The target is a Fermi velocity of 5.760 ×10⁵ m/s for MoC (WC type), within 0.006 ×10⁵ m/s. To find the shear strain between [0001] and [11-20] that gives it, runs with LDA in VASP 6.6.1 were made. Only the following settings are available for the runs: 0, +1.8, +3.6 and +5.4 %.

Starting at +5.4 %, the calculation yields 5.689 ×10⁵ m/s. A value that is too low, from a first run at an extreme setting, leaves settings on one side only. Next in line was +3.6 %, which gave 5.758 ×10⁵ m/s. This lies within the tolerance, and the search ends here.